Screening crystals that contain tin for effective electron mass

To find which of 9 crystals that contain tin has an effective electron mass of 0.28 mₑ within 0.03 mₑ, candidates are calculated singly with revTPSS in VASP 6.6.1. Before these calculations, all structures had been relaxed with r2SCAN. Below is the minimum direct gap of each candidate, taken from earlier calculations.

| candidate | structure | minimum direct gap (eV) |
|---|---|---|
| Si3Sn3N8 | Pm | 1.56 |
| Cs2SnPbBr6 | Fm-3m | 1.14 |
| ZnSn2PbO6 | R3 | 1.98 |
| Si2GeSnO8 | P3 | 3.78 |
| Sr2HfSnO6 | Fm-3m | 4.16 |
| Zr3Sn3N8 | R3 | 1.19 |
| LiTiSnBiO6 | R3 | 2.40 |
| BaScNbSnO6 | R3m | 2.34 |
| Hf2GeSnO8 | P2 | 3.44 |

Earlier data on crystals that contain tin show that the effective electron mass is mostly larger where the minimum direct gap is larger. This holds for crystals that contain tin and directs the search.

1. For LiTiSnBiO6, the first candidate, the effective electron mass comes out as 2.89 mₑ.
2. Too high, so the search moves to a smaller minimum direct gap. Cs2SnPbBr6, with 1.14 eV, gives 0.18 mₑ.
3. A linear estimate from the last two results gives a minimum direct gap of about 1.19 eV. Of the remaining candidates, Zr3Sn3N8 (1.19 eV) is closest. It yields 0.27 mₑ.

This crystal meets the target of 0.28 mₑ, so the search stops here.